Take CrCuF4 (Cmmm). We change its biaxial strain in the (001) plane until the maximum atomic spin moment is 3.013 μB, within 0.005 μB. The calculations are PBE, done in VASP. The catch is that runs exist for -2.4, -1.2, 0, +1.2 and +2.4 % and for nothing in between.

The first run is at +2.4 %. It gives 2.949 μB.

At the extreme setting used first, the computed value is too low. The remaining settings lie on a single side, and 0 % is taken next. It gives 2.988 μB.

The last two runs define a straight line. That line reaches the target around −1.5 %. So we go to −1.2 %, which gives 3.015 μB.

That is close enough to the target. The search took three runs.

Here are all the runs from above, in the order they were made.

| strain (%) | max. spin moment of an atom (μB) |
|---|---|
| 2.4 | 2.949 |
| 0 | 2.988 |
| −1.2 | 3.015 |